## Tuning the density of CsCl (rock salt) through the pressure

The aim is to find the pressure at which the density of CsCl (rock salt) reaches 3.776 g/cm³, within 0.030 g/cm³. Calculations with PBE+D3(BJ) in Quantum ESPRESSO are used to answer this. The choice is limited to 0, 1, 2, 3 and 4 GPa, because runs were possible only at these settings.

A first run at 1 GPa results in 3.519 g/cm³. Up to this point the value was too low. It is known that pressure raises the density, so the search moved to 2 GPa and obtained 3.688 g/cm³.

Going in the same direction, the next run is at 4 GPa, since the last step was not large enough. The result is 3.962 g/cm³. A linear estimate based on the last two runs points to about 2.6 GPa. We therefore run at 3 GPa, the closest available setting, and obtain 3.834 g/cm³. Settings 2 GPa and 3 GPa are neighbours, and their results bracket 3.776 g/cm³. Since neither result falls within the tolerance, no setting was found. The closest result, 3.834 g/cm³, belongs to 3 GPa. A linear estimate places the target at about 2.6 GPa.